Target: a volume per atom of 13.66 Å³ for NiGe (Pnma), to within 0.02 Å³. Variable: biaxial strain in the (001) plane. Calculations: PBE, CP2K 2026.2. Calculations are available only at -3.6, -2.4, -1.2 and 0 %.

Starting at 0 %, the value obtained is 13.91 Å³. It is known that stretching a crystal usually gives it more volume. As the value so far is too high, the search continued with −1.2 %. The result was 13.78 Å³. The straight line through the previous two results meets the target at roughly −2.3 %, so the next run is at −2.4 %, the closest setting available. It gives 13.66 Å³. This meets the target within the tolerance. No further runs were made.

Complete list of runs, in order of execution:

| strain (%) | volume per atom (Å³) |
|---|---|
| 0 | 13.91 |
| −1.2 | 13.78 |
| −2.4 | 13.66 |